Tuning the volume per atom of Ga4TeSe2S (P3m1) by biaxial strain in the (0001) plane

This brief looks for the biaxial strain in the (0001) plane at which Ga4TeSe2S (P3m1) has a volume per atom of 25.37 Å³, to within 0.07 Å³. The calculations use PBE+D3(BJ) and are run with VASP 6.6.1. For reference, the available settings are -1.5, 0, +1.5 and +3 %, and no others.

A first run is made at 0 %. The result is 24.92 Å³.

The current value is too low. From physics, stretching a crystal usually gives it more volume, so the search steps to +3 %. This gives 25.84 Å³.

A linear estimate from the last two runs puts the target near +1.5 %. The closest setting that can be used is +1.5 %, and it gives 25.38 Å³.

The value is now close enough to 25.37 Å³, and the search ends after three runs.